I am looking for a crystal among 16 crystals that contain tantalum whose maximum zone-centre phonon frequency without LO shift is 902.63 cm⁻¹, give or take 30.00 cm⁻¹. Each candidate is calculated separately with PET-OMat-S in UPET.

I collected the mean nearest-neighbour distance of the candidates from earlier calculations in the following table.

```
candidate   structure  mean nearest-neighbour distance (Å)
Ta3VO10          Pmm2                                1.896
TiTa3O8          P2/m                                2.008
Ta2CuRu        P4/mmm                                2.707
Ti2TaRu4Mo     P4/mmm                                2.687
Ba2TaBiS6         R-3                                2.626
TaCoRhRu         Pmmm                                2.683
HfTa2C3         P-3m1                                2.255
TaWO5            Amm2                                1.940
HfTi2TaSi4       Pmm2                                2.605
TaSi2          P6_222                                2.586
TiTa6             R-3                                2.850
Zr4Ta2CN5        P3m1                                2.282
Ti2TaW5        I4/mmm                                2.767
Ta2Nb3CN4      I4/mmm                                2.185
Ta5V2SiC6         R3m                                2.203
Ta2ZnO6      P4_2/mnm                                2.009
```

Earlier results for crystals that contain tantalum show that those with a larger mean nearest-neighbour distance mostly have a lower maximum zone-centre phonon frequency without LO shift. This relation guides the choice among the candidates.

Starting with TaSi2, I obtain a maximum zone-centre phonon frequency without LO shift of 398.07 cm⁻¹. Since the result is below the target, I picked a crystal with a smaller mean nearest-neighbour distance: Ta3VO10, at 1.896 Å. It gives 883.07 cm⁻¹. That is within tolerance of the target, so this is the crystal the search was for.